## Screening crystals of space group P-62m for a target Young's modulus

We search 16 crystals of space group P-62m for a Young's modulus of 251.4 GPa, within 20.0 GPa. One candidate is calculated at a time, with PET-MAD-S 1.6 in UPET. The following table gives the known mean nearest-neighbour distance of the candidates. All values are from earlier calculations.

| candidate | mean nearest-neighbour distance (Å) |
|---|---|
| YMgAg | 2.93 |
| Ga2InAg3C3 | 2.08 |
| Ca3Ag3As2P | 2.81 |
| Ta5NbN6 | 2.08 |
| LaGaPt | 2.86 |
| ScIrAs | 2.60 |
| ScRuB | 2.41 |
| Hf5SnC6 | 2.21 |
| Ca3Ag3AsP2 | 2.79 |
| TaNb4VN6 | 2.20 |
| Rb5CuSe3 | 2.98 |
| Ta3V7C6 | 2.21 |
| Ta2WN3 | 2.05 |
| NaScAg2As2 | 2.75 |
| YAgGe | 2.81 |
| Ti3In3Ir2 | 2.76 |

In earlier results for crystals of space group P-62m, the mean nearest-neighbour distance and the Young's modulus mostly move in opposite directions. A larger mean nearest-neighbour distance points to a lower Young's modulus. This guides the search. First candidate: YMgAg. Result: 40.5 GPa. This is too low. So a crystal with a smaller mean nearest-neighbour distance is next: ScRuB, with 2.41 Å. It gives 245.0 GPa. This is the crystal the search looked for.